Here the question is at which biaxial strain in the (0001) plane the density of Ti3Nb3Al2C4 (P-3m1) comes to 5.73 g/cm³ (within 0.01 g/cm³). Calculations with PET-OMAD-S in UPET 0.3.1 provide the answer. Runs are available at -1, 0, +1 and +2 % and at no other settings.

The first run, at +1 %, gives 5.57 g/cm³.

The value so far is too low. Since stretching a crystal usually lowers its density, the next run moved to -1 %, which gave 5.73 g/cm³. The result falls within the tolerance, so this setting is the one we keep.